A crystal with a chosen minimum direct gap among crystals of two elements

Which of 9 crystals of two elements has a minimum direct gap of 1.861 eV, within 0.100 eV? The minimum direct gap is calculated for one candidate at a time with PBEsol in the unnamed plane-wave code. Earlier calculations give the mean nearest-neighbour distance of each candidate:

| candidate | structure | mean nearest-neighbour distance (Å) |
|---|---|---|
| SiGe | C2/m | 2.3733 |
| SiC2 | P3m1 | 1.7159 |
| TiO2 | P4_2/mnm | 1.9421 |
| ScN | P6_3/mmc | 2.1313 |
| Mg3N2 | P6_3/mmc | 2.0697 |
| SiO2 | P6_422 | 1.6154 |
| InI | Cmcm | 3.2034 |
| HfO2 | P2_1/c | 2.0713 |
| GaN | P4_2/mnm | 1.9170 |

Within crystals of two elements, earlier results link a larger mean nearest-neighbour distance to a smaller minimum direct gap in most cases. This points the search to the next candidate.

We begin with SiC2. Its minimum direct gap comes out as 3.004 eV. Too high. The next candidate should have a larger mean nearest-neighbour distance, so we take Mg3N2 (2.0697 Å). Its result is 1.328 eV. The last two results, joined by a straight line, reach the target at a mean nearest-neighbour distance of about 1.9572 Å. Next comes TiO2, the closest left at 1.9421 Å, which gives 1.869 eV. The search stops here, since this crystal meets the requirement. It took three runs.